The task is to find the shear strain between [1-100] and [11-20] that gives MoTeSe (R3m) a minimum direct gap of 1.59 eV within 0.01 eV. Each run is a G0W0@PBE calculation in VASP. Before these calculations, the structures had been relaxed with PBE+D3(BJ). We can run the calculations at 0, +2.25, +4.5 and +6.75 % and at no other setting.

The first run, at 0 %, gives 1.62 eV. The opening run was at the limit of the settings and gave too high a value. All other settings are therefore on the same side, and +4.5 % came next. It returned 1.56 eV.

A linear estimate from the last two points puts the target near +2.2 %. The closest setting that can be run is +2.25 %, and it gives 1.59 eV. That is within the tolerance, so the search stops here.